Goal: find among 14 crystals that contain silicon one with a density of 5.81 g/cm³ within 0.20 g/cm³. Candidates are calculated one after another using PBE in VASP.

The table lists the mean atomic mass of all candidates, known beforehand.

```
candidate         structure  mean atomic mass (u)
Mg4SiS2              I4/mmm                 27.06
Si3N2                   R32                 22.45
AuSiSb3    cubic perovskite                118.07
Ni3Si            Cu3Au type                 51.04
Nd3Si2I                R-3m                102.63
SiO2               P6_3/mmc                 20.03
FeSi                  Fd-3m                 41.97
TaSiH4                F-43m                 35.51
Mo3Si4               P6/mmm                 57.17
Si3B4                 P-62m                 18.21
SiSe3                  Imma                 66.25
Si2P                   Pa-3                 29.05
TiSi              CsCl type                 37.98
SiO2                   Fddd                 20.03
```

For crystals that contain silicon, earlier results link mean atomic mass and density. A higher mean atomic mass mostly means a higher density. The next candidate is chosen on that basis. Candidate 1 is Mo3Si4. The calculated density is 6.25 g/cm³. The result is above the target. Ni3Si has a lower mean atomic mass (51.04 u) and is tried next. It gives 7.86 g/cm³. The rule of thumb fails for Ni3Si. Other factors besides the mean atomic mass matter. The search continues. Since the result is above the target, I picked a crystal with a lower mean atomic mass: SiO2 (Fddd), at 20.03 u. It gives 2.43 g/cm³. The two latest results on a straight line point to a mean atomic mass near 39.33 u. Of the remaining crystals, TiSi is closest, with 37.98 u. It gives 4.18 g/cm³. The value is too low, so the search moves to a higher mean atomic mass. FeSi has 41.97 u, and its result is 5.92 g/cm³. This crystal fits. The search is complete after five runs.